Target band gap 1.390 eV, tolerance 0.100 eV, among 8 crystals of space group R3m that contain selenium. Calculations one candidate at a time, HSEsol in the unnamed plane-wave code. The crystal structures were relaxed beforehand with PBEsol. The table gives the known mean atomic mass of each candidate.

\begin{tabular}{lr}
\hline
candidate & mean atomic mass (u) \\
\hline
Pb5TeSeS3 & 133.9 \\
Zn4Se3S & 66.3 \\
Tl4TeSeC2 & 131.0 \\
Zn3Be2SeS4 & 42.1 \\
Mg4Se3S & 45.8 \\
GeSnSeS & 75.6 \\
Zn3Cd2SeS4 & 62.8 \\
Tl8Te2SeC4S & 128.1 \\
\hline
\end{tabular}

Among crystals of space group R3m that contain selenium, those with a higher mean atomic mass have mostly had a smaller band gap in earlier results. The choice follows this trend.

For Tl8Te2SeC4S, calculated first, the result is 0.000 eV. Since the value is below the target, Zn4Se3S follows, with its lower mean atomic mass of 66.3 u. It gives 2.420 eV. A higher mean atomic mass should lower the result. Candidate GeSnSeS (75.6 u) gives 0.310 eV. Search ended without a match after three runs. From the results so far and the search rule, the wanted crystal should have a mean atomic mass between 66.3 u and 75.6 u, but no untried candidate falls in that range. Closest result: Zn4Se3S, at 2.420 eV.